The goal is a lattice parameter a of 4.150 Å for ZnSe (wurtzite), within 0.020 Å. The setting varied is the share of Zn replaced by Hg. Calculations use MACE-MPA-0 in MACE. Only the settings 0, 25, 50, 75 and 100 % are available for runs.

Run one uses 50 %. It yields 4.221 Å. The value is too high. One run is not enough to know which way to go. A second run at 0 % provides this. It gives 4.066 Å.

The linear estimate through the two latest points is 27 %. Rounded to an available setting, this is 25 %. The calculation there gives 4.138 Å. This meets the tolerance. The workflow ends the search.